We are given 14 crystals that contain barium and need one with a formation energy of -1.694 eV/atom, to within 0.100 eV/atom. Candidates are calculated one by one using rVV10 in the unnamed code.

Earlier calculations give the following values of mean nearest-neighbour distance for the candidates.

| candidate | structure | mean nearest-neighbour distance (Å) |
|---|---|---|
| BaSnTeSe2 | R3m | 3.17 |
| Ba2TaBiO6 | Pmm2 | 2.15 |
| Ba3ZrTi2O9 | Cmm2 | 2.13 |
| Ba3HfTi2O9 | Cmm2 | 2.13 |
| Ba2Bi2Te5 | P-3m1 | 3.30 |
| Ba2GeSnF8 | P4mm | 2.30 |
| BaAlSiH | P3m1 | 2.15 |
| BaI2 | R-3m | 3.47 |
| Ba2TiRuO6 | P4/mmm | 2.17 |
| BaSnO2 | Cmc2_1 | 2.26 |
| Ba3Ti2SnO9 | Cmm2 | 2.13 |
| BaSrZrSnO6 | F-43m | 2.26 |
| BaSnBr4 | P4/nmm | 3.02 |
| Ba2TiSnO6 | P4/mmm | 2.19 |

To guide the choice, we use a trend from earlier results for crystals that contain barium: those with a larger mean nearest-neighbour distance mostly have a higher formation energy.

For BaSrZrSnO6, the first candidate, the result is -2.959 eV/atom. To bring the value up, the next candidate has a larger mean nearest-neighbour distance: BaSnBr4 (3.02 Å). It returns -1.733 eV/atom. Since this crystal meets the target, the search is complete after two runs.